# Finding the share of As replaced by Sb that gives BAs (zinc blende) a chosen Young's modulus

We want to find the share of As replaced by Sb at which BAs (zinc blende) has a Young's modulus of 207.90 GPa, give or take 2.00 GPa. To get there we run PBEsol calculations in VASP. Keep in mind that runs are possible only at 0, 33.3, 66.7, 83.3 and 100 %, and at no other setting.

At 0 %, our first calculation comes out at 294.38 GPa. Since the first run sat at one end of the range and its value was already too high, there is only one direction left to go. So we move to 33.3 %, which gives 256.38 GPa. A straight line through the last two runs reaches the target at about 76 %. The nearest setting we can use is 83.3 %, and it gives 213.94 GPa. That step went the right way but not far enough, so we go on to 100 %. It gives 202.94 GPa. There is no setting left to try. Between 83.3 % and 100 %, which are neighbours, the result passes 207.90 GPa, but both runs fall outside the tolerance. We report 100 % as the closest, with 202.94 GPa, and note that a straight line between the two results gives about 92 %.